The task was to determine at which biaxial strain in the (001) plane Ir (fcc) has a c-axis Drude plasma energy of 11.1 eV to within 0.1 eV. I answered it with PBEsol runs in the unnamed code. Only the settings -3, -1.5, +1.5 and +3 % are open to me for calculations.

I started at -3 % and obtained 11.5 eV. Because the first result was too high at the extreme setting, only one side of the range is left to search. I took +1.5 % next and obtained 10.4 eV. A straight line through the last two runs reaches the target at about -1.4 %. The nearest available setting is -1.5 %, which gave 11.1 eV. The result lies within the tolerance of the target, so no further runs are needed.

For reference, I collect every run from this section below, in the order they were carried out.

```
strain (%)	c-axis Drude plasma energy (eV)
-3	11.5
1.5	10.4
-1.5	11.1
```